At which biaxial strain in the (001) plane does the band gap of SrTiO3 (cubic perovskite) come to 3.121 eV, within 0.008 eV? We answer this with HSE06 calculations in VASP 6.6.1. The geometries come from an earlier relaxation with PBEsol. The settings we can compute are limited to 0, +1, +2 and +3 %.

Our first run is at +1 % and gives 3.215 eV. That is too high, and one run does not tell us which way to go, so we try a second run at +3 %. It gives 3.118 eV. This meets the target of 3.121 eV within the tolerance, so no further runs are needed. Between the runs, an interpolation puts exactly 3.121 eV at roughly +2.94 %.